**The band gap of crystals of four elements: looking for a match**

Calculations with HSEsol in VASP 6.6.1 are used to identify which of 10 crystals of four elements reaches a band gap of 5.608 eV, within 0.200 eV. The candidates are treated one at a time. Relaxation of the crystal structures preceded these calculations and was carried out with PBE.

The candidates are listed below together with their mean atomic mass, which is known beforehand.

```
candidate	structure	mean atomic mass (u)
BaCd2TeC	P3m1	100
Au2SbAsO8	C2	60
Al2GaInN4	P3m1	37
BaSi3GeO9	P-6c2	31
LuScAl2O6	P3m1	37
LaIrPb2O6	R-3	84
ZrFe2PbO6	R3	51
Al3InSb2P2	Cm	63
Ti2SnPb3O9	Cm	65
ZrTiSn2O6	Amm2	47
```

The choice of candidates is guided by a trend seen in earlier results for crystals of four elements, in which a higher mean atomic mass is mostly accompanied by a smaller band gap. The search starts with BaCd2TeC, which gives 0.522 eV. Too low, then. Moving to a lower mean atomic mass leads to LuScAl2O6 (37 u), for which the calculation returns 4.419 eV. The last result lies below the target, which points to a crystal with a lower mean atomic mass. BaSi3GeO9, at 31 u, produces 5.655 eV. With this value close to 5.608 eV, the search has found its crystal after three runs.